At which biaxial strain in its plane does the maximum zone-centre phonon frequency without LO shift of Sb2TeSe2 (single layer) come to 183 cm⁻¹, within 1 cm⁻¹? This is answered with calculations in GPAW, using PBE. Calculations are available only at 0, +1.5, +3 and +4.5 %.

A first calculation at 0 % yields 190 cm⁻¹.

With the starting setting at the edge of what is available and its result above the target, the search can only proceed in one direction. It moves to +1.5 %, where the calculation returns 183 cm⁻¹. This value is close enough to 183 cm⁻¹. The search ends after two runs.